### Screening of films that contain calcium for a target ionisation energy

The objective was an ionisation energy of 4.7 eV, within 0.2 eV, from one of 11 films that contain calcium. Candidates were calculated one after another in VASP with PBE+D3(BJ). The geometries used were taken from prior relaxations with PBE. The band gap of each candidate was already known from earlier calculations and is listed below.

```
candidate	crystal structure	film	band gap (eV)
Ca2Zn3SnSb4(10-11)	–	14 Å, Sn at the surface	0.355
SrCaGe(001)	Pnma	18.4 Å	0.150
CaO(110)	rock salt	10.2 Å	2.210
Ca4LiGaAs4(010)	Cm	8.5 Å	0.464
CaAl2SiPb(11-20)	P3m1	4.3 Å	0.746
CaF2(010)	Pnma	5.5 Å	6.750
SrCa2F6(110)	Immm	13.0 Å	6.484
CaZn2Sb2(10-11)	–	14 Å, Zn at the surface	0.323
CaHCl(11-20)	P6_3/mmc	5.8 Å	2.875
SrCaTeS(11-20)	R3m	8.8 Å	2.026
BaCaF4(11-20)	R-3m	8.4 Å	5.512
```

Earlier results for films that contain calcium showed that those with a larger band gap mostly had a higher ionisation energy. This trend was used to choose the next candidate.

The search started with Ca4LiGaAs4(010), which gave 3.8 eV.

Too low. The next candidate, SrCaTeS(11-20), had a larger band gap (2.026 eV) and gave 4.4 eV.

The last two results, joined by a straight line, indicated a band gap of roughly 2.807 eV. The next candidate was CaHCl(11-20) (2.875 eV), giving 4.6 eV.

This crystal satisfied the criterion, and the search was closed.